For 15 crystals of space group P3m1, the aim was to find one with an effective hole mass of 1.800 mₑ, within 0.070 mₑ. The effective hole mass was obtained one candidate at a time, with r2SCAN+rVV10 in the unnamed code. The minimum direct gap of each candidate is known from earlier calculations and is listed below.

| candidate | minimum direct gap (eV) |
|---|---|
| WMo3Te7Se | 0.823 |
| GeBiSb3Te7 | 0.458 |
| Ga5InN6 | 1.172 |
| GaIn3Se3S | 0.903 |
| Al2AsP | 2.552 |
| In2AsP | 0.487 |
| AlInBN3 | 1.407 |
| TiSi3O8 | 4.870 |
| ZnPbTe2 | 1.428 |
| Zr2SeS3 | 1.368 |
| Si3GeO8 | 5.415 |
| Ga2AsP | 1.460 |
| Zn2TeSe | 0.998 |
| MgZrGe2O5 | 1.509 |
| HgPbS2 | 1.132 |

The candidates were chosen with the help of earlier results for crystals of space group P3m1, in which a larger minimum direct gap mostly goes together with a larger effective hole mass.

First, Zr2SeS3 was calculated, with a result of 0.338 mₑ. Too low, so the search moved to a larger minimum direct gap, choosing Al2AsP at 2.552 eV. It gave 0.354 mₑ. To bring the result up, TiSi3O8 was taken next, as its minimum direct gap of 4.870 eV is larger. It gave 1.489 mₑ. Too low a result was obtained, and the next candidate, Si3GeO8, was picked for its larger minimum direct gap of 5.415 eV. Its result is 1.763 mₑ. The target of 1.800 mₑ is met within the tolerance, so this crystal is the one that was sought.